Which of the crystals that contain lanthanum has the shear modulus we want

The goal: among 12 crystals that contain lanthanum, find a shear modulus of 64.73 GPa. Within 2.00 GPa is fine. The shear modulus comes from MACE-MPA-0, run in MACE 0.3.16, candidate by candidate.

Here is what earlier calculations give for the formation energy of each candidate.

```
candidate             structure  formation energy (eV/atom)
RbLaAu4O8                   I-4                     -1.0843
La2Zn3Pt3                  Amm2                     -0.6951
LaScTa2Se8                   Cm                     -1.0059
La3Y3TaNbS14                 P1                     -1.6927
LaAlO3         cubic perovskite                     -3.4590
LaYSiGeO7                    P1                     -3.0660
LaSc2GaO6                    R3                     -3.2041
LaCeAu2Bi2Sb2              Pmm2                     -0.6740
LaNbO4                     P2/c                     -3.2711
LaInPt                    P-62m                     -1.0021
LaCeZn17                    R3m                     -0.2474
LaAlGa2O6                    R3                     -2.5953
```

We look at earlier results for crystals that contain lanthanum. Those with a higher formation energy mostly show a lower shear modulus. So we choose with that in mind. We start with LaCeAu2Bi2Sb2. Its shear modulus comes out at 27.21 GPa. Below target. Next is La3Y3TaNbS14, whose formation energy is lower, at -1.6927 eV/atom. We get 22.70 GPa. With La3Y3TaNbS14 we drifted away from the target. So there's more to it than the formation energy. Let's continue. Since the value is too low, I move to LaAlO3, whose formation energy is lower at -3.4590 eV/atom. The result is 124.32 GPa. The straight line through the last two results hits the target near -2.4232 eV/atom in formation energy. Of the crystals left, LaAlGa2O6 is nearest, with -2.5953 eV/atom. It comes out at 64.17 GPa. That is within the tolerance of the target. So we have found it, after four runs.